Searching over biaxial strain in the (010) plane for a target minimum direct gap in SiGe3O8 (P2/m)

Using PW91 in SIESTA 5.4.2, I searched for the biaxial strain in the (010) plane that brings the minimum direct gap of SiGe3O8 (P2/m) to 1.651 eV, within 0.010 eV. I took the crystal structures as relaxed with PBEsol and did not relax them again. The available settings are 0, +0.8, +1.6 and +2.4 %. No runs are possible between or beyond these values.

My first run was at 0 %. It gave 1.877 eV. Starting from the extreme setting gave a result above the target, so there was only one direction left to go. I moved to +0.8 %, and the result was 1.788 eV. Drawing a straight line through the last two results, I expected the target near +2.03 %. The closest setting I could use was +2.4 %, which gave 1.646 eV. Since this lies within the tolerance, no further runs were needed. The search took three runs in total.